Among 11 crystals that contain germanium, one with a minimum direct gap of 1.177 eV, within 0.090 eV, is sought. Calculations use LDA in Quantum ESPRESSO, one candidate per run. Structures: relaxed in advance with r2SCAN, not with the method used for these values.

Each candidate's mean atomic mass is available in advance, as listed:

```
candidate          mean atomic mass (u)
ZnGeP2 (I-42d)                     50.0
Na2GeS3 (Cmc2_1)                   35.8
ZrGeO4 (I4_1/a)                    38.0
Si5Ge (P-3m1)                      35.5
GeSnTeSe (R3m)                     99.5
GeO2 (rutile)                      34.9
GeSn5N8 (F-43m)                    55.6
Ti4NiPt3Ge4 (R3m)                  93.8
Ti2SiGeO8 (I-4m2)                  27.0
KGeI3 (R3m)                        98.5
SrGe2O5 (P-1)                      39.1
```

Earlier results for crystals that contain germanium show that a higher mean atomic mass mostly goes with a smaller minimum direct gap. This guides the choice among crystals that contain germanium. Starting with Ti2SiGeO8, the calculated minimum direct gap is 2.736 eV. Since the value exceeds the target, GeSn5N8 is chosen next for its higher mean atomic mass of 55.6 u. Result: 0.404 eV. A straight line through the last two results places the target at a mean atomic mass of about 46.1 u. Of the remaining candidates, ZnGeP2 is nearest, at 50.0 u, and gives 1.221 eV. The target of 1.177 eV is met by this crystal, and the search stops here.